The minimum direct gap of BaTiO3 (Amm2) depends on the shear strain between [100] and [001]. We look for the setting that gives 3.192 eV, within 0.006 eV. Each run uses r2SCAN in the unnamed code. We can run the calculation only at 0, +1.12, +2.25 and +3.38 %.

Run one uses 0 % and yields 3.095 eV. With the first run placed at the extreme end of the range and its result too low, the search could only move in one direction. +1.12 % was therefore tried next, giving 3.195 eV.

This meets the target of 3.192 eV. The search ends. We interpolate between the runs. Exactly 3.192 eV comes at about +1.09 %.